To find where the density of La2O3 (P-3m1) comes to 7.382 g/cm³, within 0.020 g/cm³, we vary the pressure and calculate each setting with LDA in VASP 6.6.1. Each candidate setting must come from this list: 0, 2, 4, 6 and 8 GPa.

We start at 0 GPa and obtain 6.958 g/cm³. The current value is too low. It is known that pressure raises the density, so the search shifts to 4 GPa and finds 7.173 g/cm³. Fitting a straight line to the last two runs, we expect the target at about 7.9 GPa. The run at 8 GPa, the nearest setting, returns 7.375 g/cm³. This one is within the tolerance, and the search finishes.